**In search of the right share of Sb replaced by As: the density of AlGaIn2Sb4 (R3m)**

My question here is simple: what share of Sb replaced by As brings the density of AlGaIn2Sb4 (R3m) to 4.923 g/cm³, give or take 0.010 g/cm³? To find out, I ran PBE calculations in VASP. Only the following settings could be computed: 0, 25, 62.5, 75 and 100 %.

I started at 62.5 % and got 4.991 g/cm³. That is too high, and one run does not tell me which way to go, so I tried 75 % next. It gives 4.964 g/cm³. By a straight line through the last two points, the target should lie around 94 %. At 100 %, the nearest setting, the result is 4.892 g/cm³. Neither 75 % nor 100 % comes close enough, even though these neighbouring settings bracket the target of 4.923 g/cm³. Of the two, 100 % gets nearer, with 4.892 g/cm³. Drawing a straight line between their results, I estimate the target would be reached at about 89 %.